The biaxial strain in the (001) plane giving a Fermi velocity of 7.253 ×10⁵ m/s ± 0.010 ×10⁵ m/s for NbGe2 (I4/mmm) is sought. Runs are made with r2SCAN in GPAW. No settings other than -1.5, -0.75, 0, +0.75 and +1.5 % can be run.

At +0.75 %, 7.344 ×10⁵ m/s is obtained.

Above target. To learn the direction, -0.75 % is tried next: 7.455 ×10⁵ m/s.

By a straight line through the two latest results, the target lies at about +1.98 %. The run at +1.5 %, nearest to it, gives 7.259 ×10⁵ m/s.

This meets the target of 7.253 ×10⁵ m/s within the tolerance. No further runs were made.